### A target bulk modulus among crystals that contain phosphorus

For 9 crystals that contain phosphorus, MACE-MPA-0+D3(BJ) calculations in MACE determine the bulk modulus one crystal at a time until one matches 82.9 GPa within 4.0 GPa.

Earlier calculations supply these values of the mean nearest-neighbour distance for the candidates:

| candidate | mean nearest-neighbour distance (Å) |
|---|---|
| Ga4Sb2AsP (Pm) | 2.4611 |
| BaNa2MgPNO8 (P3) | 1.7288 |
| TaPO4 (Cmmm) | 1.8290 |
| Al6SbAs3P2 (Cm) | 2.4104 |
| Zn3In3AsP2Te3 (Cm) | 2.4853 |
| Al4SbAs2P (P3m1) | 2.4382 |
| InPO4 (I4_1/amd) | 1.6643 |
| BaSrP4O12 (P2/m) | 1.8053 |
| In5Sb2As2P (Imm2) | 2.6433 |

This trend holds for crystals that contain phosphorus in earlier results: as the mean nearest-neighbour distance gets larger, the bulk modulus mostly gets lower. It guides which candidate comes next.

For BaSrP4O12, the first candidate, the calculation yields 140.7 GPa. Too high, so we choose Al6SbAs3P2, whose mean nearest-neighbour distance is larger at 2.4104 Å. Its result is 88.0 GPa. A linear estimate through the last two results gives a mean nearest-neighbour distance of about 2.4690 Å for the target. Ga4Sb2AsP, at 2.4611 Å, comes closest among those left and yields 66.7 GPa. That is too low, so the next candidate has a smaller mean nearest-neighbour distance: Al4SbAs2P, at 2.4382 Å. It gives 83.7 GPa. With this result inside the tolerance, the search is complete.